### Picking a crystal from crystals of space group P-6m2 that contain molybdenum to match a set Young's modulus

I search 14 crystals of space group P-6m2 that contain molybdenum for a Young's modulus of 119.1 GPa, allowing 10.0 GPa. One candidate at a time, I compute the Young's modulus with SevenNet-0 in SevenNet.

From earlier calculations, the candidates have the following mean nearest-neighbour distances.

| candidate | mean nearest-neighbour distance (Å) |
|---|---|
| TaRh6Mo | 2.7213 |
| TaPt6Mo | 2.7801 |
| NbMoSiC | 2.2974 |
| NbCo6Mo | 2.4883 |
| W2MoC3 | 2.1971 |
| VMo2N3 | 2.1331 |
| NbRh6Mo | 2.7233 |
| NbIr6Mo | 2.7239 |
| WMo3N4 | 2.1738 |
| NbPt6Mo | 2.7831 |
| Co3Ru3WMo | 2.6414 |
| W3Mo2C5 | 2.1963 |
| Zr3MoN4 | 2.2622 |
| TiMo2CN2 | 2.1767 |

Earlier results for crystals of space group P-6m2 that contain molybdenum show that those with a larger mean nearest-neighbour distance mostly have a lower Young's modulus. I use this to choose the next candidate.

My first choice is NbMoSiC, which gives 155.9 GPa. The result is above the target. Next I try NbCo6Mo, whose mean nearest-neighbour distance is larger (2.4883 Å), and obtain 145.8 GPa. To bring the value down I need a larger mean nearest-neighbour distance, so I calculate Co3Ru3WMo (2.6414 Å) and find 116.9 GPa. This is the crystal I was looking for, found after three runs.